Among 11 films with (100) faces, we look for one with a surface energy of 1.55 J/m², within 0.05 J/m². Each candidate is calculated in turn, using PET-OMAD-S+D3(BJ) in UPET. From earlier calculations, the candidates have these values of mean nearest-neighbour distance:

```
candidate,crystal structure,film,mean nearest-neighbour distance (Å)
Mg2Sn3O8(100),C2/m,4.9 Å,1.968
Mg4CdS5(100),I-4m2,4.0 Å,2.369
Ga5As3P2(100),Imm2,3.9 Å,2.334
InAlN2(100),Pna2_1,8.6 Å,1.891
SnSiO4(100),Pmn2_1,7.4 Å,1.818
Al4GaP5(100),Imm2,7.7 Å,2.323
IrSbTe(100),Pca2_1,12.8 Å,2.580
Sr2MgWO6(100),I4/m,5.6 Å,1.949
Sc2GeTe2Se2(100),Imm2,11.2 Å,2.614
GaIn2AsP2(100),Imm2,8.2 Å,2.446
Na3VO4(100),I-42m,5.0 Å,1.876
```

The choice is guided by what earlier results show for films with (100) faces, namely that a larger mean nearest-neighbour distance mostly comes with a lower surface energy.

For the first candidate, InAlN2(100), the calculation gives 2.13 J/m².

To bring the value down, we pick Al4GaP5(100), whose mean nearest-neighbour distance of 2.323 Å is larger. This yields 1.27 J/m².

Too low. The next candidate, Mg2Sn3O8(100), has a smaller mean nearest-neighbour distance (1.968 Å) and gives 0.91 J/m².

This is a step in the wrong direction: Mg2Sn3O8(100) departs from the target despite the rule of thumb. So the mean nearest-neighbour distance does not decide everything, and we carry on. To bring the value up, we pick Sr2MgWO6(100), whose mean nearest-neighbour distance of 1.949 Å is smaller. This yields 1.56 J/m².

So this crystal is the answer, matching 1.55 J/m² closely enough.